Calculations with PBEsol in VASP 6.6.1 were used to find the share of Ga replaced by Al at which Ga2SbAs (P3m1) has a density of 5.460 g/cm³, within 0.070 g/cm³. The accessible settings are restricted to 0, 12.5, 50, 75 and 100 %.

At 100 %, the first calculation gave 3.999 g/cm³. The search began at an extreme setting. That run gave a value below the target. All remaining candidates therefore lie on one side. The next run, at 75 %, gives 4.354 g/cm³. The direction was right, but the step too small. We therefore continued to 50 % and obtained 4.715 g/cm³.

Since the last step moved toward the target without reaching it, we went on to 12.5 %. This gave 5.260 g/cm³. The last step went the right way but not far enough, so the next run was at 0 %, further on. It gave 5.453 g/cm³. This meets the tolerance. In total, the search required five runs.